The aim of this part of the work was to locate the strain along [111] under uniaxial stress for which the birefringence of SrO (rock salt) equals 0.0001 within a tolerance of 0.0005. The calculations were carried out with r2SCAN+D4 in the unnamed plane-wave code. Since runs are possible only at -2.4, -1.6, -0.8 and 0 %, the answer is restricted to these values.

The first calculation, at −1.6 %, gives -0.0072. This value is too low, and since a single run does not show in which direction to proceed, a second calculation was performed at −0.8 %, giving -0.0037. A straight line through the last two results reaches the target at about +0.07 %. The nearest available setting is 0 %, which gives 0.0000. This is close enough to the target of 0.0001 to fall within the tolerance, which ended the search.